# Finding the pressure that gives SiO2 (P3_221) the wanted electronic permittivity

The question here is what pressure brings the electronic permittivity of SiO2 (P3_221) to 2.461, to within 0.010. Calculations with PBE in the unnamed code answer it. Calculations were possible at 0, 1.5, 3 and 6 GPa, and at no other settings.

At 3 GPa the result is 2.533. The value is above the target, but one run says nothing about the slope. A second run at 0 GPa gives 2.435. The last two runs, joined by a straight line, hit the target at roughly 0.8 GPa. 1.5 GPa is the nearest setting I can use, and it gives 2.488. No setting hits the target. 0 GPa and 1.5 GPa are neighbours and their results bracket 2.461, yet both fall outside the tolerance. Best of the two is 0 GPa at 2.435. Interpolating linearly, the target would be reached near 0.7 GPa.